# Finding the strain along [11-20] under uniaxial stress that gives Sc2GaInO6 (R3) a chosen transverse strain

At which strain along [11-20] under uniaxial stress does the transverse strain of Sc2GaInO6 (R3) reach -0.731 %, within 0.080 %? Calculations with PBEsol in VASP answer this. For this question the available settings are -2.4, -1.2, +1.2 and +2.4 %. No other values can be computed.

A first run is made at -1.2 %. It gives 0.429 %. It is known that a crystal that is stretched in one direction usually shrinks across it. As the value obtained so far is too high, the search moves to +2.4 %, and the result there is -0.780 %.

This is close enough to the target to fall within the tolerance, and the search finishes with two runs. An interpolation between the runs places the exact value of -0.731 % at about +2.25 %.